Which share of Sc replaced by Al gives Sc2O3 (R-3c) the wanted Debye temperature

Finding the share of Sc replaced by Al at which the Debye temperature of Sc2O3 (R-3c) is 699.25 K, within 8.00 K, took several MACE-MPA-0 calculations in MACE, which I describe below. Runs are possible only at 0, 25, 50, 75 and 100 %, so that is the set of settings to choose from.

I started at 100 % and got 976.77 K.

Since the starting run sat at the extreme end of the range and its result was already too high, the search could only move the other way. I tried 50 % next and got 780.59 K.

A straight line through the last two runs reaches the target at about 29 %, and the nearest setting available is 25 %, which gave 717.43 K.

Since the last step helped but did not go far enough, I pushed on to 0 %, where the result was 676.42 K.

The search ended without a match. The target of 699.25 K lies between the results for the neighbouring settings 0 % and 25 %, but neither comes within the tolerance. 25 % is the closer one, giving 717.43 K. Interpolating linearly between the two, the target would be reached at about 14 %.

Here are all the runs I just described, in the order I made them:

\begin{tabular}{lr}
\hline
share replaced (\%) & elastic Debye temperature (K) \\
\hline
100 & 976.77 \\
50 & 780.59 \\
25 & 717.43 \\
0 & 676.42 \\
\hline
\end{tabular}